The task is to find which of 8 crystals of the WC type has an elastic constant C12 of 26.65 GPa, within 4.00 GPa. The elastic constant C12 is calculated for one candidate at a time, with PET-OMat-S in UPET.

For reference, the table lists the volume per atom of each candidate, taken from earlier calculations.

```
candidate,volume per atom (Å³)
WP,14.601
HfV,18.323
TaAs,17.626
WN,10.363
WC,10.574
NiAg,14.257
CoAg,14.551
ErSc,27.724
```

Since earlier results for crystals of the WC type show that a larger volume per atom mostly comes with a lower elastic constant C12, we choose the next candidate with this in mind.

The search starts with WC, for which the result is 201.86 GPa. The value is too high. A larger volume per atom should help, so we take HfV, whose volume per atom is 18.323 Å³, and obtain 113.18 GPa. The linear estimate from the last two results is a volume per atom of roughly 25.884 Å³. Among those left, ErSc, at 27.724 Å³, is nearest, and its calculation gives 28.07 GPa. This crystal satisfies the target of 26.65 GPa, which ends the search.